To find an ionisation energy of 7.22 eV within 0.10 eV among 12 films with (100) faces, we calculated the candidates one at a time with PBE in Quantum ESPRESSO.

The band gap of every candidate is already known from earlier calculations:

```
candidate	crystal structure	film	band gap (eV)
ZrO2(100)	Pca2_1	13.3 Å	3.63
AlGaO3(100)	C2/m	11.9 Å	3.10
Mg2Zn2ClF7(100)	–	13 Å, Cl at the surface	1.47
Al2SeS(100)	Pmn2_1	9.4 Å	1.06
GaIn2As2P(100)	Imm2	4.2 Å	1.61
Cd2HgTe2Se(100)	I-4m2	9.2 Å	0.87
RbCuTe(100)	P4/nmm	4.7 Å	0.46
Ba4In2Te2S5(100)	P4/mbm	12.7 Å	2.06
ZrHfO4(100)	P2_1	10.2 Å	3.52
SnSiO4(100)	P-42_1m	9.1 Å	1.84
LaVO4(100)	I4_1/amd	3.8 Å	3.41
Cu3I2Br(100)	Imm2	8.5 Å	1.48
```

In earlier results for films with (100) faces, the ones with a larger band gap have mostly had a higher ionisation energy too. We use this to pick the next candidate. The first candidate is AlGaO3(100), with an ionisation energy of 7.10 eV. Since that is too low, we pick ZrHfO4(100), whose band gap is larger at 3.52 eV. Its result is 7.24 eV. With 7.24 eV, ZrHfO4(100) reaches the target. It took two runs.